Which of 13 crystals that contain selenium has a minimum direct gap of 2.5 eV, to within 0.1 eV? The minimum direct gap is calculated with PBEsol in Quantum ESPRESSO 7.5, one candidate at a time.

The known mean atomic masses of the candidates are these.

```
candidate     structure  mean atomic mass (u)
Li4PbSe2I2       P4/mmm                  71.9
Zn4CdSe4S          Imm2                  72.2
Na4Mg2SeS3         Fmm2                  31.6
ZnHgPbSe3          P3m1                 118.3
Sr3GeSe4          Pm-3m                  81.4
ZnCd7Se8           P3m1                  92.8
BaMo2Se2O11      Cmc2_1                  41.4
Mg2Cd2TeSeS2       Amm2                  68.0
BaSe2            I4/mmm                  98.4
NaLiIn2Se4          I-4                  71.9
Mg5Zn2Se7          Immm                  57.5
Zn6Te3Se2S         P3m1                  80.4
Ca2TeSeO6            Pm                  38.3
```

In earlier results for crystals that contain selenium, those with a higher mean atomic mass have mostly had a smaller minimum direct gap, so we choose candidates with this in mind.

The search opens with Zn4CdSe4S, which gives 1.1 eV.

The result is below the target. The next candidate should have a lower mean atomic mass, and Na4Mg2SeS3, at 31.6 u, gives 2.5 eV.

So this is the crystal we were seeking, and no further candidates need be examined.